Finding the pressure that gives Ta2NbRu3 (P4/mmm) the wanted density

Problem: at which pressure does the density of Ta2NbRu3 (P4/mmm) reach 14.405 g/cm³, to within 0.050 g/cm³? We answer this with PBEsol calculations in VASP. Keep in mind that calculations are available only at 0, 5, 10 and 20 GPa, so the answer has to be one of these settings.

Starting at 10 GPa, we find 13.970 g/cm³.

So far the result is too low. Recall that pressure raises the density. Following that, we try 20 GPa next and obtain 14.419 g/cm³.

That is close enough to the target of 14.405 g/cm³, and the search ends after two runs.